This section asks which isotropic strain gives TiAl (P4/mmm) a pressure of −9.1 GPa, within 0.4 GPa, and answers it with r2SCAN calculations in the unnamed code. Calculations can be done at +0.5, +1, +1.5, +2, +2.5 and +3 % and at no other setting.

At +1.5 %, the first run gives −4.9 GPa. It is known that compressing the lattice raises the pressure. With the current value too high, the search continues at +2 %, which yields −6.4 GPa. A straight line through the last two runs reaches the target at about +2.90 %. The nearest setting available is +3 %, which gives −9.0 GPa. This is within the tolerance, and the search ends.